The task is to find the biaxial strain in its plane at which the maximum zone-centre phonon frequency without LO shift of PbSe (single layer) reaches 187.5 cm⁻¹, within 0.7 cm⁻¹. This is answered by calculations with PBEsol in GPAW. Calculations can be carried out only at the following settings: 0, +1.2, +2.4 and +4.8 %.

The search begins at 0 %, where the result is 172.1 cm⁻¹. The first run, at the extreme setting, gave a value that was too low, which leaves only one direction open. The run at +2.4 % comes next and yields 180.3 cm⁻¹. A linear estimate from the last two results places the target at about +4.5 %. The closest setting available, +4.8 %, gives 187.0 cm⁻¹. This result is acceptable within the tolerance, which ends the search.